Which share of In replaced by Al gives GaIn3O6 (R3) a density of 5.701 g/cm³ within 0.100 g/cm³? Calculations with PBEsol in the unnamed plane-wave code answer this. Calculations are available only at 0, 33.3, 66.7 and 100 %.

The search begins at 33.3 %, with a result of 6.454 g/cm³. The value is above the target. To see the direction of change, the next run is at 0 %, which gives 7.113 g/cm³.

A straight line through the two latest results crosses the target at roughly 71 %. With 66.7 % as the nearest available setting, the run gives 5.727 g/cm³. This is within the tolerance, so the search ends after three runs.